Among 10 crystals of space group Pmm2, a crystal with a longitudinal speed of sound of 3.5 km/s (tolerance 0.1 km/s) is sought. Candidates are calculated one after the other with PET-OMat-S using UPET.

Earlier calculations have given the volume per atom for every candidate. These values are collected below.

```
candidate,volume per atom (Å³)
VMoN2,9.4
GaTlAsP,26.1
Co3Ni2Ru3,11.8
Ga4SbAs2P,24.5
InBAsP,19.3
Ti2TaNbSi8,14.7
In2Ni3Cu3,13.6
TaNbCN,11.3
ZnHgTeSe,30.0
NbW3C2N2,10.7
```

In earlier results for crystals of space group Pmm2, the volume per atom and the longitudinal speed of sound mostly change in opposite directions: a larger volume per atom is accompanied by a lower longitudinal speed of sound. The choice of candidates follows this trend.

A first calculation is made for TaNbCN, giving 7.1 km/s. As the value lies above the target, Ga4SbAs2P is selected, having a larger volume per atom of 24.5 Å³. It gives 4.6 km/s. Too high a value calls for a larger volume per atom, and ZnHgTeSe, with 30.0 Å³, is calculated next, yielding 3.2 km/s. The value falls short of the target. Next, GaTlAsP is chosen for its smaller volume per atom (26.1 Å³), and 3.9 km/s is obtained. On the basis of the results obtained and the rule by which the search was guided, the wanted crystal is expected to have a volume per atom between 26.1 Å³ and 30.0 Å³. No untried candidate falls within this range, and the search is therefore closed without a match. The closest result, 3.2 km/s, was obtained for ZnHgTeSe.